## Screening of films with (001) faces that contain molybdenum for a target density of states near the Fermi level

Which of 10 films with (001) faces that contain molybdenum has a density of states near the Fermi level of 0.816 states/eV per atom within 0.010 states/eV per atom? To answer this, candidates were calculated one after another using LDA as implemented in VASP. The following table lists, for each candidate, the mean nearest-neighbour distance established in earlier calculations.

```
candidate     crystal structure                     film  mean nearest-neighbour distance (Å)
AlMoSi(001)                   –   8 Å, Al at the surface                                 2.57
AgPtMo2(001)                  –  10 Å, Ag at the surface                                 2.69
PtIrMo2(001)                  –  10 Å, Ir at the surface                                 2.65
MoSiGe(001)                   –   8 Å, Ge at the surface                                 2.59
MoSi2(001)                    –   8 Å, Si at the surface                                 2.51
PtMo(001)                  Pmma                    4.9 Å                                 2.68
VWMo(001)                     –  13 Å, Mo at the surface                                 2.54
MoO2(001)              P4_2/mnm                    4.0 Å                                 1.91
MoSiAs(001)                   –   8 Å, As at the surface                                 2.60
PtMo2Ge(001)                  –  10 Å, Ge at the surface                                 2.71
```

The choice of the next candidate draws on earlier results for films with (001) faces that contain molybdenum, in which a larger mean nearest-neighbour distance was mostly accompanied by a higher density of states near the Fermi level.

The calculation for VWMo(001), the first candidate, gives 0.716 states/eV per atom. As the result falls short of the target, we turned to PtIrMo2(001), whose mean nearest-neighbour distance is larger (2.65 Å). The calculated value is 0.804 states/eV per atom. Joining the last two points by a straight line suggests a mean nearest-neighbour distance of roughly 2.66 Å. We therefore calculated PtMo(001) (2.68 Å), the closest of those left, obtaining 0.819 states/eV per atom. The search thus ends with this crystal, whose value agrees with the target of 0.816 states/eV per atom within the tolerance.